Calculations with PET-OMat-S in UPET 0.3.1 are used to find out at which biaxial strain in the (001) plane the in-plane stress of CrFeAs4 (P2/m) equals -1.7 GPa, to within 0.4 GPa. Only the settings -2, -1, +1 and +2 % can be computed.

The search starts at +2 %, where the result is 3.1 GPa. The current result is too high. Since more stretching needs more tensile stress, the next setting is chosen on the side that corrects this, which is +1 %. It gives 1.7 GPa. A linear estimate from the last two results places the target near -1.4 %. The next run is therefore at -1 %, the closest setting available, and it gives -1.7 GPa. The search is complete after three runs, because this value is within the tolerance.